Matching a set substitution energy within a group of mercury-doped crystals

We search 12 mercury-doped crystals for a substitution energy of 2.488 eV, within 0.200 eV. Each candidate needs its own calculation. These use r2SCAN in the unnamed code.

The change in volume per atom of each candidate was calculated earlier. The next table gives these values.

```
candidate,crystal structure,defect,change in volume (%)
Ga2SeS2,I4_1md,"Hg-doped, cell of 30 atoms",1.8
GaInO3,P6_3/mmc,"Hg-doped, cell of 40 atoms",0.8
Al2GaCo3,P4/mmm,"Hg-doped, cell of 24 atoms",2.8
In5As3P2,Imm2,"Hg-doped, cell of 30 atoms",-0.2
Ga2Se3,Cc,"Hg-doped, cell of 50 atoms",0.6
AlCu,C2/m,"Hg-doped, cell of 30 atoms",1.5
AlFe3,Fm-3m,"Hg-doped, cell of 32 atoms",2.1
ScGaCu2O4,P-3m1,"Hg-doped, cell of 32 atoms",4.6
Ba3Zn2Au2P4,P-3m1,"Hg-doped, cell of 44 atoms",0.7
CdSe,wurtzite,"Hg-doped, cell of 36 atoms",0.2
Na2Be2O3,P2_1/c,"Hg-doped, cell of 28 atoms",3.7
Al3Ni2,P-3m1,"Hg-doped, cell of 30 atoms",1.6
```

Among mercury-doped crystals, a larger change in volume per atom mostly goes with a higher substitution energy. This is known from earlier results. It guides the choice of candidates.

The first candidate is Hg-doped ScGaCu2O4. Its substitution energy comes out as 4.848 eV.

The result is above the target. The next candidate should have a smaller change in volume per atom. We take Hg-doped Al2GaCo3, whose change in volume per atom is 2.8 %. It gives 2.453 eV.

The value agrees with 2.488 eV within the tolerance. So this crystal is the one we wanted.